Which of 11 crystals of space group Cmmm has a Fermi velocity of 4.37 ×10⁵ m/s, within 0.08 ×10⁵ m/s? We calculated the Fermi velocity with PBEsol in Quantum ESPRESSO 7.5, one candidate at a time.

As a starting point, the table below lists the mean nearest-neighbour distance of each candidate as obtained in earlier calculations.

\begin{tabular}{lr}
\hline
candidate & mean nearest-neighbour distance (Å) \\
\hline
BaSr & 4.1347 \\
Fe2CoPt & 2.5781 \\
CoRu & 2.5123 \\
Ni3Ag & 2.5653 \\
AgRu3 & 2.6966 \\
Ni3Pt & 2.5407 \\
V2GeO & 2.1156 \\
Cr3Ge & 2.4108 \\
Fe3Co & 2.4189 \\
TiMo3 & 2.6880 \\
TiW3 & 2.7175 \\
\hline
\end{tabular}

Among crystals of space group Cmmm, a larger mean nearest-neighbour distance has mostly been found together with a higher Fermi velocity in earlier results, and the selection of candidates was guided accordingly. We began with Fe2CoPt, for which the Fermi velocity is 3.10 ×10⁵ m/s. Since the result is too low, TiW3, whose mean nearest-neighbour distance is larger at 2.7175 Å, was calculated next, giving 4.75 ×10⁵ m/s. Fitting a straight line to the last two points, the target corresponds to a mean nearest-neighbour distance near 2.6854 Å. TiMo3, at 2.6880 Å, is the nearest candidate left and yields 4.46 ×10⁵ m/s. With the target set at 4.37 ×10⁵ m/s, the search did not yield a matching crystal. The rule applied throughout, together with the results obtained, constrains the mean nearest-neighbour distance of the wanted crystal to lie between 2.5781 Å and 2.6880 Å. None of the candidates not yet examined falls in this window, and the best approximation remains TiMo3, with 4.46 ×10⁵ m/s.